Searching crystals that contain potassium for a wanted band gap

The question here is which of 8 crystals that contain potassium reaches a band gap of 6.2 eV, give or take 0.2 eV. We calculated the band gap one candidate at a time, using HSEsol in the unnamed code. We did not relax the structures in this step. They had already been relaxed with PBEsol. The table below lists the mean atomic mass of each candidate, which we already know.

| candidate | mean atomic mass (u) |
|---|---|
| KNa2Cl3 (Immm) | 32 |
| K2ZnHgAs2 (P-6m2) | 82 |
| KCdF3 (cubic perovskite) | 42 |
| KLaTi2O6 (Amm2) | 37 |
| KLaSn2O6 (P4/mmm) | 51 |
| K2Li2AsBr (R3m) | 41 |
| KBiF4 (Cmmm) | 54 |
| K2AlInTe4 (I-42m) | 91 |

Among crystals that contain potassium, earlier results show that a smaller band gap is mostly found where the mean atomic mass is higher. This guided our choice.

First we calculated KBiF4: 4.5 eV.

That falls short of the target. Moving to a lower mean atomic mass, we tried KLaTi2O6 at 37 u, which gives 3.3 eV.

For KLaTi2O6, the result moved away from the target, against the rule of thumb, so the mean atomic mass is not all that counts. We carried on with the search. Since the value is too low, I move to KNa2Cl3, whose mean atomic mass is lower at 32 u. The result is 6.3 eV.

This matches 6.2 eV within the tolerance, so the search is over.